# Which of the sheets that contain sulfur has the wanted electron affinity

Which of 13 sheets that contain sulfur has an electron affinity of 5.5 eV, within 0.1 eV? The electron affinity is calculated for one candidate at a time with r2SCAN in VASP. All calculations start from structures that had been relaxed with rev-vdW-DF2.

Below is the band gap for every candidate. These values were calculated earlier.

```
candidate          form  band gap (eV)
GeSnS3         2 layers          1.773
Sc2Ge2S5       2 layers          1.153
MoS2           3 layers          1.234
MnPtS4         2 layers          0.437
ZrSeS          4 layers          0.868
WS2            3 layers          1.363
Pb3SO6     single layer          3.151
CdSnP2S6       3 layers          1.853
Ge2SeS         2 layers          1.465
CrSBr          2 layers          0.906
GeS            4 layers          1.488
Sn2SeS     single layer          1.455
CrPS4          2 layers          1.201
```

Earlier results for sheets that contain sulfur show that a larger band gap mostly goes with a smaller electron affinity. This guides the choice of candidates. The first candidate is Pb3SO6. Its electron affinity comes out at 3.1 eV. This is too low. A crystal with a smaller band gap is next: WS2, with 1.363 eV. It gives 4.0 eV. The value falls short. Moving to a smaller band gap, the next candidate is MnPtS4 (0.437 eV). It gives 5.5 eV. The crystal meets the target. No further candidates are needed.